**Matching a set work function within a group of films with (010) faces that contain silicon**

Which of 11 films with (010) faces that contain silicon has a work function of 4.544 eV, within 0.040 eV? The work function is calculated for one candidate at a time, with PBEsol in VASP 6.6.1.

Earlier calculations provide the mean nearest-neighbour distance of all candidates. They are collected in the table below.

| candidate | crystal structure | film | mean nearest-neighbour distance (Å) |
|---|---|---|---|
| Hf2SiSn(010) | P2_1/m | 5.9 Å | 2.6375 |
| ZrPtSi2(010) | Pmc2_1 | 20.8 Å | 2.5391 |
| PdSi(010) | Pnma | 6.9 Å | 2.3743 |
| Co4SiGe(010) | P2_1/m | 7.4 Å | 2.3104 |
| HfCoNiSi2(010) | C2/m | 7.4 Å | 2.3181 |
| TiNbSi4(010) | Amm2 | 3.5 Å | 2.4642 |
| Ta2WMoSi8(010) | Cmm2 | 8.0 Å | 2.5299 |
| Si3Sn2C(010) | Imm2 | 17.7 Å | 2.2231 |
| Ta2NbW3Si3(010) | – | 9 Å, Nb at the surface | 2.5337 |
| NiSi(010) | Pmmn | 8.2 Å | 2.3036 |
| HfTiSi4(010) | Amm2 | 7.2 Å | 2.4859 |

Earlier results for films with (010) faces that contain silicon show that those with a larger mean nearest-neighbour distance mostly have a smaller work function. This trend guided the choice of candidates.

The first calculation, for Ta2WMoSi8(010), gives 4.333 eV.

This falls short of the target. HfTiSi4(010) is chosen next, since its mean nearest-neighbour distance of 2.4859 Å is smaller. The result is 4.553 eV.

The crystal meets the condition. The search took two runs.